Searching among crystals that contain mercury for a chosen formation energy

Among 11 crystals that contain mercury, I looked for one with a formation energy of −0.591 eV/atom within 0.070 eV/atom, calculating the formation energy with PBE in Quantum ESPRESSO 7.5 for one candidate at a time. The table below gives the known mean atomic mass of every candidate.

```
candidate,structure,mean atomic mass (u)
Ca2Hg3Ge,R-3m,125.76
InHgAsS3,Cc,81.09
MgZrHg6,P-6m2,164.88
Mg2HgO3,Cm,49.53
MgHg4S5,R3m,98.70
CdHgIr2O6,Amm2,79.34
Mg2ZnHgO4,P4mm,47.32
Cd2Hg2Te2SeS,Pmm2,124.03
Hg5Te2Se2S,R3m,144.82
Y2ZrHgO6,P2_1/c,56.56
Hg5Te2S3,I-4m2,135.43
```

Earlier results for crystals that contain mercury show that those with a higher mean atomic mass mostly have a higher formation energy. I used this trend to guide the choice of candidates. The search opened with Hg5Te2S3, which yielded −0.115 eV/atom. That is too high. Moving to a lower mean atomic mass, I calculated Cd2Hg2Te2SeS, whose mean atomic mass is 124.03 u, and found −0.322 eV/atom. A linear estimate from the last two results places the target near a mean atomic mass of 109.22 u. The nearest remaining candidate is MgHg4S5, with 98.70 u, which gave −0.384 eV/atom. The result lies above the target, which calls for a lower mean atomic mass. I took CdHgIr2O6, at 79.34 u, and its calculation gave −0.587 eV/atom. The crystal thus meets the criterion, and the search was complete after four runs.